Goal: among 14 crystals that contain aluminium, find one with a band gap of 0.809 eV (tolerance 0.100 eV). Each candidate is calculated separately in CP2K 2026.2 at the optB88-vdW level. Before these calculations, all structures had been relaxed using PBEsol.

For each candidate the table gives the mean atomic mass, which is known beforehand.

```
candidate	structure	mean atomic mass (u)
Al4Sb3P	P-4m2	63
ScAlN2	R3m	25
YSc2Al3N6	P2/m	29
Nb6AlBi	Pm-3	99
Al5Sn	C2/m	42
KAlSiO4	P6_3	23
YAl5N6	P2/m	26
Ba2SrAl3Si3H3	R3	44
Al5InP6	P31m	36
Hf5Al2C3	R-3m	98
AlP	wurtzite	29
AlRu4Si3	Im-3m	64
Al7GaSb4As4	Cm	65
Li3Al2	R-3m	15
```

Earlier results for crystals that contain aluminium show that those with a higher mean atomic mass mostly have a smaller band gap. This guides the choice.

1. Run 1 is YAl5N6. Result: 2.018 eV.
2. Since the value is too high, a crystal with a higher mean atomic mass is chosen next. This is Ba2SrAl3Si3H3, with 44 u, and it gives 0.822 eV.

It meets the target of 0.809 eV. This is the crystal sought.